Our target is an elastic constant C12 of 97.1 GPa, within 7.0 GPa, among 10 crystals of space group P-6m2 that contain lead. Candidates are calculated one at a time with SevenNet-0 in SevenNet.

The following table collects the formation energy for each candidate, as obtained in earlier calculations.

| candidate | formation energy (eV/atom) |
|---|---|
| Sc4AgPb | -0.31 |
| Zr4AlPb | -0.25 |
| LiSc4Pb | -0.12 |
| Sc4ZnPb | -0.31 |
| Sc4HgPb | -0.38 |
| Co4GePb | 0.25 |
| MgPbSeS | -0.84 |
| Sc4CdPb | -0.31 |
| CaNi4Si2Pb | -0.37 |
| Rh6GePb | -0.07 |

Earlier results for crystals of space group P-6m2 that contain lead show that those with a higher formation energy mostly have a higher elastic constant C12, and we use this to guide the choice among them.

First in line is Sc4HgPb. Its elastic constant C12 is 77.2 GPa. To bring the result up, we pick a crystal with a higher formation energy, namely Sc4AgPb (-0.31 eV/atom), and obtain 79.1 GPa. The result falls short of the target, which points to a higher formation energy. We therefore take Zr4AlPb (-0.25 eV/atom) and obtain 101.4 GPa. That result lies within the tolerance, which makes this crystal the one sought. The search took three runs in total.